We have 10 crystals of space group Fm-3m. We want one with a shear modulus of 125.6 GPa, give or take 2.0 GPa. Each candidate is calculated in turn with PET-MAD-S 1.6 in UPET.

Earlier calculations give the mean nearest-neighbour distance of each candidate. The table lists these values.

```
candidate   mean nearest-neighbour distance (Å)
Li3Hg                                      2.81
Cs2CdPbCl6                                 2.89
Cs2NaSbCl6                                 2.89
InCu7                                      2.62
Cs2CdPbI6                                  3.27
Cs2NaLaCl6                                 2.96
Cs2CdPbF6                                  2.46
Ta3W                                       2.83
Sr2VAlO6                                   2.05
Cs2CdPbBr6                                 3.04
```

Earlier results for crystals of space group Fm-3m show a trend. Those with a larger mean nearest-neighbour distance mostly have a lower shear modulus. We use this to guide the choice.

We start with Cs2NaLaCl6. The result is 10.3 GPa.

Too low. The next choice is Sr2VAlO6, whose mean nearest-neighbour distance is smaller, at 2.05 Å. Its result is 126.8 GPa.

This crystal is the one sought. The search took two runs.